This entry searches 11 crystals that contain nickel for one with an elastic constant C44 of 42.69 GPa, allowing 3.00 GPa. I calculate candidates in turn with MACE-MPA-0, using MACE. Earlier calculations provide the formation energy for all candidates, listed here.

| candidate | formation energy (eV/atom) |
|---|---|
| ScNiBi (half-Heusler) | -0.6277 |
| InNi2Ag (P4/mmm) | 0.0278 |
| FeNi5PdRe (P4/mmm) | 0.0330 |
| AlNiCu2 (P3m1) | -0.1088 |
| NiRu7 (Im-3m) | 0.5476 |
| NiCuIr (P3m1) | 0.0660 |
| Hf4NiPt3Ge4 (R3m) | -0.8993 |
| NbAl2Ni (Heusler) | -0.1742 |
| FeCoNiPt (P4/mmm) | -0.0889 |
| NiIr2Ru (P3m1) | 0.0637 |
| CoNiSi2Sb2 (R3m) | -0.0667 |

For crystals that contain nickel, earlier results suggest that a higher formation energy mostly goes with a higher elastic constant C44, and the choice of candidates follows this. InNi2Ag is calculated first and gives 85.16 GPa. Since the value is too high, a lower formation energy is needed. NbAl2Ni has -0.1742 eV/atom and gives 40.86 GPa. So this is the crystal that fits the target of 42.69 GPa. The search ends after two runs.